Searching over pressure for a target elastic constant C11 in CaF2 (fluorite)

For CaF2 (fluorite), we look for the pressure that gives an elastic constant C11 of 196.5 GPa (within 4.0 GPa). Calculations with PBEsol in VASP will tell us. The available settings are 0, 4, 8 and 16 GPa. No values in between can be computed here.

The first run is at 0 GPa. It gives 165.9 GPa. The first run sat at the edge of the available settings. Its result was too low, so every remaining candidate lies on one side. We try 8 GPa and get 208.0 GPa.

Draw a straight line through the last two runs. It reaches the target at about 5.8 GPa. The nearest available setting is 4 GPa. It gives 187.6 GPa. No setting reaches the target. The target of 196.5 GPa lies between the results for 4 GPa and 8 GPa, which are neighbours, but neither is within the tolerance. The closest is 4 GPa, with 187.6 GPa. A straight line between the two results reaches the target at about 5.7 GPa.